At which pressure does HgAsI2N (Amm2) attain a volume per atom of 25.11 Å³, within 0.30 Å³? The question was addressed by a series of rev-vdW-DF2 calculations in VASP 6.6.1. No settings other than 0, 1.5, 3 and 6 GPa are accessible in the calculations.

An initial calculation at 0 GPa resulted in 32.00 Å³. It is known that pressure lowers the volume per atom. Because the current value is too high, 3 GPa was chosen next, and it yielded 27.27 Å³.

The change was in the right direction but insufficient, and 6 GPa was therefore tried next, yielding 25.09 Å³. This lies within the tolerance, and the search was completed.